Search among 9 crystals that contain arsenic for a density of 4.61 g/cm³, tolerance 0.09 g/cm³. Each candidate run separately with PBE in VASP 6.6.1.

Mean atomic mass for all candidates, known beforehand:

```
candidate   structure  mean atomic mass (u)
GaInAsN           R3m                  68.4
Ga2In3As4P       Imm2                  81.5
In5Sb4As          R3m                 113.6
AlGaBAs3       C222_1                  55.4
SrNiCuAs2       I-4m2                  71.9
AlIn3As2P2         Cm                  72.9
Al3AsP2          Imm2                  36.3
ZnGaAuAs2        P2/m                  96.4
Ga6AsP5            R3                  54.0
```

Earlier results on crystals that contain arsenic: mean atomic mass and density mostly rise together. A higher mean atomic mass usually means a higher density. This guides which candidate to try. Run 1 is In5Sb4As. Its density comes out at 5.37 g/cm³. Over target, so lower mean atomic mass next. Candidate ZnGaAuAs2, mean atomic mass 96.4 u. Result: 7.73 g/cm³. Result for ZnGaAuAs2 went the wrong way. Mean atomic mass alone does not decide it. Continuing. Over target, so lower mean atomic mass next. Candidate Ga6AsP5, mean atomic mass 54.0 u. Result: 4.21 g/cm³. Linear estimate: mean atomic mass near 58.8 u. Nearest remaining candidate is AlGaBAs3, at 55.4 u. Got 4.61 g/cm³. This is the one. We stop here.